# Matching a target ionisation energy within a set of films with (010) faces

Here the aim was an ionisation energy of 7.8 eV, within 0.1 eV, among 15 films with (010) faces. Each candidate was calculated in turn at the PBEsol level in GPAW 26.7.0. Prior to these calculations, all structures were relaxed with PBE. As a starting point, the following table gives the band gap of each candidate from earlier calculations.

<table>
<tr><th>candidate</th><th>crystal structure</th><th>film</th><th>band gap (eV)</th></tr>
<tr><td>GeSnSb2Te5(010)</td><td>Cm</td><td>12.4 Å</td><td>0.6</td></tr>
<tr><td>Ge2BiSbTe5(010)</td><td>Cm</td><td>6.2 Å</td><td>0.8</td></tr>
<tr><td>GeO2(010)</td><td>Pbcn</td><td>8.1 Å</td><td>1.2</td></tr>
<tr><td>SnSiO4(010)</td><td>Cmmm</td><td>13.0 Å</td><td>1.4</td></tr>
<tr><td>AlGa3AsP3(010)</td><td>Cm</td><td>5.9 Å</td><td>0.4</td></tr>
<tr><td>Bi2Sb2Te3Se3(010)</td><td>Cm</td><td>4.2 Å</td><td>1.5</td></tr>
<tr><td>HfSnO4(010)</td><td>P2_1/m</td><td>3.5 Å</td><td>2.8</td></tr>
<tr><td>ZnGeN2(010)</td><td>Pna2_1</td><td>9.7 Å</td><td>1.5</td></tr>
<tr><td>Si2N2O(010)</td><td>Cmc2_1</td><td>11.1 Å</td><td>3.1</td></tr>
<tr><td>GeSn(010)</td><td>Imm2</td><td>6.6 Å, H-capped</td><td>0.8</td></tr>
<tr><td>ZrHfO4(010)</td><td>Pmmn</td><td>3.6 Å</td><td>3.6</td></tr>
<tr><td>Cd4Te3Se(010)</td><td>Cm</td><td>6.9 Å</td><td>1.7</td></tr>
<tr><td>Al2GaInP4(010)</td><td>Cm</td><td>9.9 Å</td><td>1.1</td></tr>
<tr><td>HfO2(010)</td><td>P2_1/c</td><td>10.4 Å</td><td>2.0</td></tr>
<tr><td>SiGeO4(010)</td><td>P2_1/c</td><td>4.4 Å</td><td>3.0</td></tr>
</table>

For films with (010) faces, earlier results indicate that the ionisation energy is mostly higher where the band gap is larger. This served as a guide in the search. For SiGeO4(010), the first candidate, the calculated ionisation energy is 8.5 eV. Being too high, the value calls for a smaller band gap. For HfO2(010), with 2.0 eV, the result is 3.8 eV. Following the linear estimate of about 2.9 eV for the band gap, the next candidate was HfSnO4(010) (2.8 eV), which yields 7.8 eV. With this result within the tolerance, the crystal meets the target of 7.8 eV, and no further candidates were examined.